**Dependence of the mean nearest-neighbour distance of Pt3Te4 (R-3m) on the pressure and search for a target value**

Runs at different values of the pressure were performed with PBEsol in VASP in order to bring the mean nearest-neighbour distance of Pt3Te4 (R-3m) to 2.6358 Å, within 0.0005 Å. Runs can be carried out at 0, 0.5, 1 and 2 GPa and at no other settings.

At 0 GPa, a value of 2.6380 Å is obtained. Because pressure usually brings the atoms closer together, and the current value is too high, the search was moved to 1 GPa. There, 2.6334 Å was obtained. Assuming a linear dependence between the last two points, the target would be reached at about 0.48 GPa. At 0.5 GPa, the nearest setting available, 2.6357 Å is obtained. This result meets the target within the tolerance. The search was accordingly concluded, three runs having been made in all.